We look for the biaxial strain in the (0001) plane that brings the volume per atom of GaN (wurtzite) to 11.940 Å³, to within 0.030 Å³, with PET-OMat-S calculations run in UPET. Runs can be done only at 0, +1, +2 and +3 %.

A first calculation at 0 % yields 11.755 Å³. The value so far is too low. Since stretching a crystal usually gives it more volume, the next setting is +2 %, which gives 12.134 Å³. From a straight line through the last two points, the target lies at about +1.0 %. At +1 %, the nearest available setting, the run gives 11.945 Å³. That meets the target 11.940 Å³ within the tolerance. Search complete after three runs.